**Tuning the lattice parameter c of AlGa3SbP3 (Pmm2) by varying the share of Ga replaced by In**

The task is to find the share of Ga replaced by In at which AlGa3SbP3 (Pmm2) has a lattice parameter c of 11.331 Å, within 0.030 Å. The calculations are carried out with r2SCAN in VASP 6.6.1. The runs are restricted to 0, 16.7, 66.7, 83.3 and 100 %, and no other settings can be used.

A first run at 0 % yields 11.238 Å. At the extreme setting the value is too low. With no setting further out to try, the search has to continue on the opposite side, and 16.7 % is the next candidate. Its result is 11.329 Å. The target of 11.331 Å is met within the tolerance, and the search ends here.